Finding a target electron affinity among films with (11-20) faces

Calculations with PBE0@PBE in GPAW are used to identify which of 11 films with (11-20) faces has an electron affinity of 3.572 eV, to within 0.030 eV. They are done one candidate at a time. Structural relaxation was carried out beforehand, with PBEsol. Earlier calculations give the band gap for each candidate, as shown below.

| candidate | crystal structure | film | band gap (eV) |
|---|---|---|---|
| Mg2Zn2SeS3(11-20) | P3m1 | 7.9 Å | 4.462 |
| AlP(11-20) | wurtzite | 5.8 Å | 2.689 |
| AlGa2N3(11-20) | P3m1 | 6.3 Å | 3.877 |
| NaBiTe2(11-20) | R3m | 10.5 Å | 2.150 |
| LiNbO3(11-20) | R3c | 7.7 Å | 5.460 |
| Cd2PI(11-20) | P3m1 | 8.7 Å | 2.792 |
| BaHfS3(11-20) | P3m1 | 4.4 Å | 4.629 |
| BeCdSeS(11-20) | R3m | 7.7 Å | 3.972 |
| ZnCdSeS(11-20) | R3m | 6.1 Å | 3.533 |
| CdZnS2(11-20) | P3m1 | 7.9 Å | 3.951 |
| ZnSe(11-20) | wurtzite | 6.0 Å | 4.062 |

Among films with (11-20) faces, a larger band gap has mostly been found together with a smaller electron affinity in earlier results. The search makes use of this.

1. Starting with Mg2Zn2SeS3(11-20), the electron affinity is found to be 2.749 eV.
2. The result falls short of the target. The next candidate therefore has a smaller band gap: Cd2PI(11-20) (2.792 eV), which gives 3.294 eV.
3. Since the value lies below the target, NaBiTe2(11-20) follows, with its smaller band gap of 2.150 eV. It yields 3.558 eV.

Since this is within the tolerance, this crystal is the one that was looked for.